Tuning the volume per atom of AlGaO3 (R3c) by biaxial strain in the (0001) plane

Calculations with LDA, done in VASP, are used to find the biaxial strain in the (0001) plane at which the volume per atom of AlGaO3 (R3c) comes to 9.01 Å³, within a tolerance of 0.01 Å³. For reference, the available settings are -1, -0.5, 0, +0.5 and +1 %, and no others.

At 0 %, the first calculation yields 8.89 Å³.
The current value is too low. From physics, stretching a crystal usually gives it more volume, so the search steps to +1 %. This gives 9.01 Å³.
This falls within the tolerance, so the search is complete.